Locating a crystal with a specified band gap among crystals of four elements

Among 9 crystals of four elements, a crystal with a band gap of 4.449 eV, within 0.200 eV, was sought. Candidates were calculated one after another with HSEsol in VASP. The structures used here had previously been relaxed with r2SCAN.

The search made use of the mean atomic mass, known for every candidate, as listed in the following table.

\begin{tabular}{lrr}
\hline
candidate & structure & mean atomic mass (u) \\
\hline
ZnIn2SnN4 & Pm & 59 \\
HfTiPb2O6 & Fm-3m & 74 \\
KGe2BiO6 & I-42m & 49 \\
Ba2NbFeO6 & Fm-3m & 52 \\
Cs2SnBr5Cl & I4mm & 91 \\
ZnAlAsSe & R3m & 62 \\
Ga2In4Sb3As3 & P3m1 & 99 \\
NaCNO & R3m & 16 \\
ScNbSi2O8 & I-4m2 & 27 \\
\hline
\end{tabular}

Among crystals of four elements, earlier results had shown that a higher mean atomic mass was mostly accompanied by a smaller band gap. I used this to choose the next candidate.

For the first candidate, Ba2NbFeO6, the calculation gave a band gap of 2.597 eV. The value fell short of the target, and ScNbSi2O8, whose mean atomic mass of 27 u was lower, was calculated next. It gave 4.462 eV. This was the crystal that had been sought, and the search ended there.